# Finding the strain along [010] under uniaxial stress that gives Al2Ga4As3P3 (Cm) a chosen volume per atom

We want the strain along [010] under uniaxial stress at which Al2Ga4As3P3 (Cm) has a volume per atom of 22.79 Å³. A deviation of up to 0.02 Å³ is acceptable. The calculations use GFN1-xTB in tblite. Only the settings 0, +1, +2 and +3 % are open to us.

The first run, at 0 %, gives 22.58 Å³. At this point the value is too low. A known fact helps here: stretching a crystal usually gives it more volume. It points the search toward +2 %. The value for +2 % is 22.80 Å³. This meets the target within the tolerance. The search took two runs. To hit exactly 22.79 Å³, interpolation suggests a setting of about +1.91 %.